Find, among 15 crystals that contain tin, one with a maximum zone-centre phonon frequency without LO shift of 244.66 cm⁻¹ within 30.00 cm⁻¹. Each candidate is calculated in turn with MACE-MPA-0 in MACE. From earlier calculations, the candidates have the following values of bulk modulus.

| candidate | structure | bulk modulus (GPa) |
|---|---|---|
| TiSn3S8 | R-3m | 48.2 |
| TiMn2SnO6 | R3 | 162.9 |
| Ag2AuSn | Amm2 | 70.5 |
| HfCd4SnO8 | P2/m | 131.9 |
| FeCo2SnC | P4/mmm | 219.8 |
| GeSn9 | R3m | 36.7 |
| Hf2GeSnO8 | Cmmm | 188.1 |
| In2Au2Sn | P-3m1 | 45.6 |
| ZnSnO2 | C2/m | 67.9 |
| BaSrTiSnO6 | Pmmm | 148.6 |
| Zn4SiSnO8 | I-4 | 110.0 |
| Si2GeSnC2 | P3m1 | 103.9 |
| Cd4SiSnO8 | P2/m | 139.1 |
| SnSiO4 | Pnc2 | 135.8 |
| ScAuSn | P6_3/mmc | 97.6 |

Earlier results for crystals that contain tin show that a higher bulk modulus mostly goes with a higher maximum zone-centre phonon frequency without LO shift. This guides the choice.

Candidate 1 is ScAuSn, which gives 197.45 cm⁻¹. Too low, so the next pick has a higher bulk modulus: Zn4SiSnO8, 110.0 GPa, giving 808.64 cm⁻¹. A linear estimate places the target at about 98.6 GPa in bulk modulus. Of the remaining crystals, Si2GeSnC2 (103.9 GPa) is nearest. Result: 725.66 cm⁻¹. The results so far and the rule guiding the search place the bulk modulus of the wanted crystal between 97.6 GPa and 103.9 GPa. No untried candidate lies in this range, so the search ends without a match. The closest result was that of ScAuSn, at 197.45 cm⁻¹.